There are 9 crystals of space group C2/m that contain molybdenum to choose from, and the one wanted has a Debye temperature of 250.4 K, to within 10.0 K. Its Debye temperature is found by calculations with SevenNet-0 in SevenNet 0.13.0, done for one candidate after another. From previous calculations, the volume per atom is known for all of the candidates. These values are collected in the table.

| candidate | volume per atom (Å³) |
|---|---|
| HfTi2MoO8 | 11.63 |
| MoP2 | 14.69 |
| NbRe2Mo | 16.03 |
| WMo3N4 | 10.24 |
| Ti2CuMo9 | 15.52 |
| W3Mo2Si10 | 13.68 |
| VMoSi4 | 13.26 |
| Ta5MoC6 | 11.14 |
| W2MoSi6 | 13.68 |

Earlier results for crystals of space group C2/m that contain molybdenum show that those with a larger volume per atom mostly have a lower value of the Debye temperature. This was used to guide the choice of candidates. The first calculation is for HfTi2MoO8 and gives 528.3 K. This is too high, so the next candidate has a larger volume per atom: NbRe2Mo, with 16.03 Å³. It gives 226.3 K. A straight line through the two latest results points to a volume per atom near 15.68 Å³. The remaining candidate closest to this is Ti2CuMo9 (15.52 Å³). The calculation yields 255.7 K. This result is close enough to the target of 250.4 K, so the search ends with this crystal after three runs.